Calculations with r2SCAN in GPAW 26.7.0 serve to find the biaxial strain in the (001) plane at which the mean nearest-neighbour distance of HfTiTa2Si8 (Pm) equals 2.4545 Å within 0.0030 Å. Calculations are available only at -3.6, -2.4, -1.2 and 0 %.

A first calculation at 0 % gives 2.5193 Å. It is known that stretching a crystal usually moves its atoms apart. As the current value is too high, the next run uses −1.2 % and gives 2.4977 Å. A straight line through the last two runs reaches the target at about −3.6 %. The nearest available setting, −3.6 %, gives 2.4558 Å. The result meets the target of 2.4545 Å within the tolerance, so the search stops here.